# Search for a specified defect formation energy among tungsten vacancies

Among 13 tungsten vacancies, a crystal with a defect formation energy of 5.34 eV within 0.07 eV is sought. The defect formation energy is obtained for one candidate after another from PBE+D3(BJ) calculations in VASP.

The table below lists the outward shift of the neighbours of each candidate, as known from earlier calculations.

| candidate | crystal structure | defect | mean outward shift of neighbours (Å) |
|---|---|---|---|
| WMoS4 | P-6m2 | W vacancy, +2% biaxial strain in the (0001) plane, cell of 23 atoms | 0.03 |
| WMo3S8 | P-6m2 | W vacancy, cell of 47 atoms | 0.00 |
| W3MoSe6S2 | Pm | W vacancy (site 1 of 3), cell of 23 atoms | 0.00 |
| NbWSeS3 | P3m1 | W vacancy, cell of 23 atoms | 0.01 |
| W3MoSe8 | P-6m2 | W vacancy (site 1 of 2), cell of 35 atoms | -0.04 |
| W2Mo2SeS7 | Cm | W vacancy (next to 4 S and 2 Se), cell of 23 atoms | -0.01 |
| WMoO4 | P-6m2 | W vacancy, cell of 23 atoms | 0.07 |
| W3MoSeS7 | P3m1 | W vacancy (site 3 of 3), cell of 47 atoms | 0.00 |
| TaW2MoSe8 | Pmm2 | W vacancy (site 2 of 2), cell of 23 atoms | -0.04 |
| W4Se7S | P3m1 | W vacancy (site 2 of 4), cell of 35 atoms | -0.06 |
| TaWSe4 | P-6m2 | W vacancy, cell of 23 atoms | -0.01 |
| W4TeSe7 | Cm | W vacancy (site 1 of 4), cell of 23 atoms | -0.01 |
| W2SeS3 | Pmn2_1 | W vacancy (next to 3 S and 3 Se), cell of 23 atoms | -0.02 |

Previous results for tungsten vacancies suggest that a larger outward shift of the neighbours is mostly accompanied by a higher defect formation energy. The next candidate is chosen on this basis.

The search begins with the W vacancy in TaWSe4. Its defect formation energy is calculated as 4.52 eV. To raise the result, the next crystal has a larger outward shift of the neighbours: the W vacancy in WMoS4, at 0.03 Å. Its calculation gives 6.33 eV. The linear estimate based on the last two results corresponds to an outward shift of the neighbours of approximately 0.01 Å. The next candidate is therefore the W vacancy in NbWSeS3, with 0.01 Å, which gives 5.23 eV. Outcome: the target of 5.34 eV was not reached. Taken together with the guiding rule, the results so far place the wanted outward shift of the neighbours between 0.01 Å and 0.03 Å. No candidate not yet tried has a value in that interval, and the search has accordingly been stopped. The closest value obtained was 5.23 eV, for the W vacancy in NbWSeS3.